# BeCl2 (Ibam): the share of Cl replaced by Se that gives the wanted gap between filled and empty levels

The share of Cl replaced by Se at which the gap between filled and empty levels of BeCl2 (Ibam) reaches 1.29 eV, within 0.05 eV, is sought by calculations with r2SCAN+D3(BJ) in GPAW. No settings other than 0, 5, 12.5 and 25 % were considered in the runs.

A first run at 0 % gives 7.04 eV. Since the value at the extreme setting was already too high, the search is limited to the settings on one side. 5 % is tried next and gives 1.58 eV. The direction was correct, though the target was not yet reached. At 12.5 %, further along, 1.43 eV is obtained. A straight line through the last two runs reaches the target at about 19.5 %. The nearest available setting, 25 %, gives 1.30 eV. This is within the tolerance, and the search is ended.